The aim is a mean nearest-neighbour distance of 2.05 Å for ZrTiVN3 (P3m1), within 0.01 Å, and the setting to vary is the biaxial strain in the (11-20) plane. Each run is a PBEsol calculation in the unnamed code. Keep in mind that the only settings I am able to compute are -3, -2, -1 and 0 %.

To start, I take 0 % and get 2.12 Å.
So far the result is too high, and I know that stretching a crystal usually moves its atoms apart. That points me to -1 %. It gives 2.10 Å.
Drawing a straight line through the last two results, I expect the target near -3.5 %. I take the closest available setting, -3 %, and get 2.05 Å.
This is near enough to 2.05 Å, and the search is finished.